**Control of band gap in Nb2S5 (C2) by thickness of a film with (100) faces**

In this example, runs with PBE in the unnamed plane-wave code are made at different settings of thickness of a film with (100) faces until the band gap of Nb2S5 (C2) lies within 0.02 eV of 0.65 eV. The setting can take only the values 7.8, 11.7, 15.6 and 19.5 Å, and each run uses one of these.

The search starts at 11.7 Å. The result there is 0.71 eV. With the value above the target and no trend yet known, the next run is at 19.5 Å. It yields 0.65 eV. Since this value is within the tolerance, no further run is needed. In total, the search took two runs.